## Search over biaxial strain in the (001) plane for a target mean nearest-neighbour distance of HfSiO4 (I4_1/amd)

A search was made for the biaxial strain in the (001) plane that brought the mean nearest-neighbour distance of HfSiO4 (I4_1/amd) to 1.699 Å, within 0.002 Å, using calculations with PBEsol in the unnamed code. No settings other than -3, -1.5, 0, +1.5 and +3 % could be used for the runs.

The search began at 0 %, where the result was 1.711 Å. The current value was too high, and because stretching a crystal usually moves its atoms apart, the search turned to the side this implied. At −3 % the result was 1.690 Å.

From a linear estimate based on the last two runs, the target was expected at about −1.7 %. The next run, at −1.5 %, gave 1.700 Å. The value was within the tolerance, so the search concluded after three runs.